### Minimum optical phonon frequency across crystals of space group R3m: progress toward a match

Using PET-OMat-S in UPET, we searched among 11 crystals of space group R3m for one whose minimum optical phonon frequency is 120.33 cm⁻¹, allowing a deviation of 3.00 cm⁻¹, and calculated the candidates one by one. The table below lists the bulk modulus of the candidates, taken from calculations carried out earlier.

| candidate | bulk modulus (GPa) |
|---|---|
| Al2B3As5 | 91.0 |
| Si8PbC | 74.9 |
| LiAlTe2 | 25.9 |
| VAlSiC | 151.7 |
| CdSnSbP | 36.9 |
| Al2Ga2In3P7 | 68.7 |
| VInC2 | 132.9 |
| LiAlSe2 | 31.6 |
| WMoC | 281.4 |
| Si5Sn3 | 59.1 |
| LiAlS2 | 38.2 |

The selection was guided by the trend seen earlier for crystals of space group R3m, in which a higher bulk modulus mostly comes with a higher minimum optical phonon frequency.

A first calculation, for LiAlTe2, yielded a minimum optical phonon frequency of 35.87 cm⁻¹.

The result was too low. We therefore chose a candidate with a higher bulk modulus, VAlSiC with 151.7 GPa, and obtained 173.44 cm⁻¹.

The last two results, joined by a straight line, suggest a bulk modulus of about 103.1 GPa. The nearest remaining candidate is Al2B3As5 (91.0 GPa), for which we found 53.57 cm⁻¹.

Following a straight line through the previous two results, we looked for a bulk modulus near 124.8 GPa. The best match left was VInC2, with 132.9 GPa, and it gave 120.30 cm⁻¹.

The search therefore stopped with this crystal as the one being looked for.